**Adjusting share of Sc replaced by Lu to reach a target refractive index for YSc3O6 (R3)**

The task is to find the share of Sc replaced by Lu at which YSc3O6 (R3) has a refractive index of 2.050, to within 0.005. I use PBEsol in VASP for the runs. In this workflow I am limited to the settings 0, 33.3, 66.7 and 100 %.

At 0 %, the first calculation yields 2.141. Because the first run, at the end of the range, gave a value that was too high, I could only move in one direction. I chose 66.7 % and obtained 2.050. That is within the tolerance, so the search stops here.